This search looks for the strain along [110] under uniaxial stress that brings the volume per atom of CaCu2O2 (I4_1/amd) to 13.688 Å³, to within 0.010 Å³, using MACE-MPA-0 in MACE 0.3.16. Runs are available at -1.6, -0.8, 0, +0.8 and +1.6 % and at no other settings.

To begin with, a run at 0 % gives 13.590 Å³.

It is known that stretching a crystal usually gives it more volume. Since the value found so far is too low, the search shifts accordingly to +0.8 %, where the result is 13.638 Å³.

A straight line through the last two runs reaches the target at about +1.63 %. The nearest available setting is +1.6 %, which gives 13.685 Å³.

That falls inside the tolerance, which brings the search to a close.